At which strain along [1-100] under uniaxial stress does the volume per atom of CdCN2 (R-3m) come to 13.12 Å³, within 0.01 Å³? Calculations with PBEsol in SIESTA answer this. Runs are possible at -0.75, 0, +0.75 and +1.5 % only.

The first run, at 0 %, gives 13.16 Å³.

The value so far is too high. Since stretching a crystal usually gives it more volume, the search moves to −0.75 %, which gives 13.12 Å³.

This meets the target of 13.12 Å³ within the tolerance, so no further run follows.